This part of the report searches for the biaxial strain in the (0001) plane that gives Si3As3N (P6_3/m) a density of 3.704 g/cm³, within 0.010 g/cm³, based on calculations with r2SCAN in the unnamed code. Only the settings -1.5, 0, +1.5 and +3 % were available for the runs.

Starting at 0 %, the calculation returns 3.776 g/cm³.
Physics gives a clear hint here: stretching a crystal usually lowers its density. With the value too high, the next setting to try was +1.5 %, and it produced 3.709 g/cm³.
This value is sufficiently close to the target, and so no further runs were needed.